To find the strain along [11-20] under uniaxial stress that gives Ta2Al3Co (R-3m) a volume per atom of 14.516 Å³ (within 0.005 Å³), we ran a series of HSE06 calculations in the unnamed code. For this question, the choice is limited to -0.5, 0, +0.5 and +1 %, since those are the only settings at which runs are possible.

Starting at +1 %, we obtain 14.546 Å³.

At this point the result is too high. It is known that stretching a crystal usually gives it more volume. Following that, the next run uses +0.5 %, and the value there is 14.514 Å³. This falls inside the tolerance, so no further runs are needed. In total the search took two runs.